At which biaxial strain in the (001) plane does the band gap of CsMgF3 (cubic perovskite) come to 7.02 eV, within 0.02 eV? This is answered with PBE in Elk 10.4.9. These calculations start from structures relaxed with PBEsol. The available runs are limited to 0, +0.8, +1.6 and +2.4 %.

A first run is made at 0 %. The result is 7.07 eV. Too high a result at the end of the range leaves only one direction open. The first run gave such a result. The next run therefore uses +1.6 %. It yields 6.91 eV. A straight line through the last two points crosses the target at about +0.50 %. The run at +0.8 %, the nearest setting, gives 6.99 eV. Between 0 % and +0.8 % there is no further setting. The target of 7.02 eV falls between their results, but neither lies within the tolerance. So the search stops here. The closer one is +0.8 %, giving 6.99 eV. A linear estimate places the target at about +0.50 %.

Every run described so far appears in the table below, in the order in which it was done.

| strain (%) | band gap (eV) |
|---|---|
| 0 | 7.07 |
| 1.6 | 6.91 |
| 0.8 | 6.99 |